The pressure required for a target density of AlNi (CsCl type)

The density of AlNi (CsCl type) should reach 6.21 g/cm³, within 0.01 g/cm³. The pressure needed for this is found from r2SCAN calculations in the unnamed code. Calculations are available only at the following settings: 0, 1.5, 3 and 4.5 GPa.

The run at 3 GPa comes first and gives 6.16 g/cm³. It is known that pressure raises the density. As the value is too low, the search moves to 4.5 GPa and obtains 6.21 g/cm³. The target of 6.21 g/cm³ is thus met within the tolerance, and the search stops here.